In this example we search for a value of the pressure. At that value, the lattice parameter a of AlNi (CsCl type) should be 2.832 Å, give or take 0.003 Å. We use PBE in SIESTA for every run. Keep in mind that only a few settings are available. They are 0, 4, 8 and 12 GPa.

Our starting point is 0 GPa. There the calculation gives 2.890 Å. The current value is too high. Here the physics helps, since pressure usually shortens the lattice parameters. The next setting is therefore 4 GPa. It gives 2.871 Å.

From the last two runs, a linear estimate gives about 12.2 GPa. The nearest available setting is 12 GPa. It yields 2.831 Å. The result is close enough to the target of 2.832 Å. We can stop the search now.